## Setting the strain along [100] under uniaxial stress so that W2Mo3 (C2/m) has the required uniaxial stress

Which strain along [100] under uniaxial stress gives W2Mo3 (C2/m) a uniaxial stress of 5.953 GPa, within 0.600 GPa? Runs with r2SCAN in VASP settle this. Calculations can only be run at the following settings: -1.5, -0.75, +0.75 and +1.5 %.

At +0.75 % the result is 2.881 GPa. The current result is too low. Given that more stretching needs more tensile stress, +1.5 % is the sensible next choice, and it yields 5.695 GPa. This falls within the tolerance, which ends the search.